Calculations with r2SCAN in VASP 6.6.1 were used to determine at which biaxial strain in the (001) plane the band gap of ZnCu2SiTe4 (I-42m) comes to 0.491 eV, within 0.004 eV. Runs are available at 0, +0.8, +1.6 and +2.4 % and at no other settings, which means the setting in question can only be one of these.

A first calculation at 0 % yields 0.500 eV.

With the first run placed at an extreme setting and its result too high, the remaining choices all lay on one side of it. The search therefore continued with +1.6 %, and the result there was 0.474 eV.

A straight line through the last two runs reaches the target at about +0.55 %, so the nearest available setting, +0.8 %, is taken next and gives 0.489 eV.

The result is within the tolerance of the target, which concludes the search.

For reference, the runs discussed so far are listed below in chronological order.

| strain (%) | band gap (eV) |
|---|---|
| 0 | 0.500 |
| 1.6 | 0.474 |
| 0.8 | 0.489 |